### Candidates from crystals of space group Cm that contain nitrogen with a target band gap

Candidates: 11 crystals of space group Cm that contain nitrogen. Target: a band gap of 0.713 eV, within 0.040 eV. Method PBEsol, code SIESTA 5.4.2, one candidate per run. Geometries were taken from a prior relaxation with r2SCAN.

The following table gives the known mean atomic mass of every candidate.

| candidate | mean atomic mass (u) |
|---|---|
| Y2ScInN4 | 49.20 |
| Y2ScAlN4 | 38.22 |
| YSc4AlN6 | 31.65 |
| Al2B3P2N3 | 19.04 |
| YScAl2N4 | 30.48 |
| Sc3Al2InN6 | 32.31 |
| Ta3NbN5 | 78.42 |
| ZrHf5CN5 | 88.81 |
| YSc2InN4 | 43.71 |
| Y2ScGaN4 | 43.56 |
| AlGa3B2N6 | 28.48 |

For crystals of space group Cm that contain nitrogen, previous results link a higher mean atomic mass to a smaller band gap in most cases, which informs the next choice.

For Y2ScAlN4, the first candidate, the band gap comes out as 0.480 eV. To bring the value up, YSc4AlN6 is taken next, with a lower mean atomic mass of 31.65 u. It gives 0.162 eV. With YSc4AlN6, the result went the wrong way, so the mean atomic mass is not all that counts. The search goes on from here. Since the value is below the target, a candidate with a lower mean atomic mass follows: Al2B3P2N3, at 19.04 u. Result: 0.736 eV. It matches the target of 0.713 eV. Search complete after three runs.